My question here is simple: what pressure brings the lattice parameter a of Li8PtO6 (R-3) to 5.371 Å, give or take 0.007 Å? To find out, I ran PBEsol calculations in VASP. I could only run the calculations at 0, 2.5, 5 and 10 GPa, so the answer has to come from those settings.

I began with 5 GPa, which gives 5.334 Å. So far the value was too low. It is well established that pressure usually shortens the lattice parameters, so the next setting to try was 2.5 GPa, and it gave 5.368 Å. That is close enough to the target of 5.371 Å, so the search ends after two runs.